Finding the pressure at which Y8Te3SO8 (P4/mmm) reaches a chosen volume per atom

The question here is at which pressure the volume per atom of Y8Te3SO8 (P4/mmm) reaches 17.26 Å³, within 0.07 Å³. Calculations with PBEsol in Quantum ESPRESSO answer it. Since the calculations can only be done at 0, 2, 4 and 8 GPa, the question really comes down to which of these settings gets closest.

At 0 GPa, the starting point, the result is 18.06 Å³. The current result is too high, and pressure lowers the volume per atom. Putting those two together, the next setting to try was 4 GPa. It gave 17.31 Å³. Since this is within the tolerance, the search is finished, with two runs in total.